For PdTe (NiAs type), we want a product of resistivity and mean free path of 9.363 ×10⁻¹⁶ Ω m² (within 0.004 ×10⁻¹⁶ Ω m²) and ask which strain along [0001] under uniaxial stress gives it. Calculations with r2SCAN in the unnamed plane-wave code were used to find out. The runs were limited to -3.6, -2.4, -1.2 and 0 %, so no other settings were available to us.

At -2.4 %, the result is 9.376 ×10⁻¹⁶ Ω m². The result is too high. With only one point the direction is unclear, so we checked -1.2 % as well: 9.755 ×10⁻¹⁶ Ω m². The last step went the wrong way, so we tried -3.6 %, on the other side. It gives 9.365 ×10⁻¹⁶ Ω m². This is close enough to 9.363 ×10⁻¹⁶ Ω m², and we are done after three runs.